# Biaxial strain in the (0001) plane as a control on the minimum direct gap of SiC (wurtzite)

The task: find the biaxial strain in the (0001) plane at which SiC (wurtzite) has a minimum direct gap of 3.981 eV, within 0.010 eV. We calculate with LDA in GPAW. The calculations start from crystal structures that PBE has already relaxed. We treat the settings as a discrete list: -1, -0.5, 0, +0.5 and +1 %. A run at any value outside this list is not possible.

A first calculation at 0 % gives 3.916 eV. That is too low, and one run does not show which way to go, so we try −0.5 %. It gives 3.984 eV. The result matches 3.981 eV within the tolerance, which ends the search.